How the lattice parameter b of AlB3N4 (Imm2) responds to pressure

We seek the pressure for which the lattice parameter b of AlB3N4 (Imm2) equals 12.0677 Å within 0.0200 Å. The calculations are done with MACE-MPA-0+D3(BJ) using MACE 0.3.16. Runs were possible only at the settings 0, 0.5, 1 and 2 GPa.

The first run, at 0 GPa, gives 12.2193 Å. The value obtained so far is too high. Since pressure usually shortens the lattice parameters, the search moves to 0.5 GPa. This run gives 12.0648 Å. This value meets the target of 12.0677 Å within the tolerance. The search is complete.